At which strain along [0001] under uniaxial stress does the uniaxial stress of NaNbO3 (R3c) reach 1.057 GPa, within 0.200 GPa? Runs with PBE in VASP answer this. The available settings are -1.5, -0.75, +0.75 and +1.5 %. No other setting can be run.

At +1.5 %, the first calculation gives 2.211 GPa. It is known that more stretching needs more tensile stress. Because the current value is too high, the next run used -0.75 % and obtained -1.165 GPa.

A linear estimate puts the target at roughly +0.73 %, so the next run is at +0.75 %, the closest setting. It gives 1.127 GPa. This is within the tolerance. The search is complete after three runs.